### The minimum direct gap of crystals that contain aluminium: selecting a candidate with a desired value

The aim here is to identify, among 9 crystals that contain aluminium, a crystal whose minimum direct gap equals 3.90 eV within 0.20 eV. Candidates are calculated one after another with PBE+U in VASP. Relaxation of the crystal structures was carried out in advance with PBE.

The mean atomic mass of each candidate, already known, is listed in the following table.

\begin{tabular}{lrr}
\hline
candidate & structure & mean atomic mass (u) \\
\hline
SrTiAl2O6 & Imm2 & 29 \\
SrZrAl2O6 & Imm2 & 33 \\
YAlO3 & R-3c & 33 \\
La2ScAlO6 & P4/mmm & 45 \\
Al2O3 & R-3c & 20 \\
SrHfAl2O6 & Imm2 & 42 \\
SrAl2SnO6 & Imm2 & 36 \\
ScAlO3 & R-3c & 24 \\
SrAl2PbO6 & Imm2 & 44 \\
\hline
\end{tabular}

Earlier results for crystals that contain aluminium show that those with a higher mean atomic mass mostly have a smaller minimum direct gap, and this guides the choice of candidates.

For SrAl2SnO6, the first candidate, the calculation yields 1.28 eV. This result is too low, so a crystal with a lower mean atomic mass is taken next: Al2O3, with a mean atomic mass of 20 u. It gives 5.85 eV. A straight line through the last two results places the target at a mean atomic mass of about 27 u. Of the remaining candidates, SrTiAl2O6 comes closest, with 29 u, and gives 2.69 eV. A straight line through the preceding two results meets the target at a mean atomic mass of approximately 26 u. The candidate closest to this is ScAlO3, with 24 u, and it yields 3.94 eV. The result matches the target of 3.90 eV, so this crystal is the one sought.